Dependence of the lattice parameter b of Sc2InN3 (Immm) on pressure

Calculations with PBE in VASP 6.6.1 are used to identify the pressure that brings the lattice parameter b of Sc2InN3 (Immm) to 4.571 Å, within 0.002 Å. For this purpose, computations are limited to the values 0, 2, 4 and 6 GPa.

The first run, at 0 GPa, gives 4.588 Å. It is known that pressure usually shortens the lattice parameters. As the value at this stage is too high, the search proceeds to 4 GPa, which gives 4.557 Å.

A straight line through the last two runs reaches the target at about 2.2 GPa. The nearest available setting is 2 GPa, which gives 4.572 Å. With this result the target of 4.571 Å is met within the tolerance, and the search is complete.